Using PBEsol in GPAW, we determine the thickness of a film with (0001) faces at which Li3Ga2 (R-3m) attains a surface energy of 0.715 J/m², to within 0.060 J/m². We compute this quantity only at 4.6, 9.2, 13.8 and 18.4 Å.

At 18.4 Å, the calculation yields 1.899 J/m². Because the first run sits at an extreme setting and its value exceeds the target, every remaining candidate lies on one side. The next run uses 9.2 Å and yields 1.891 J/m². Moving further, to 4.6 Å, gives 0.751 J/m², as the previous step went the right way but stopped short of the target. With this value inside the tolerance around the target of 0.715 J/m², the search concludes.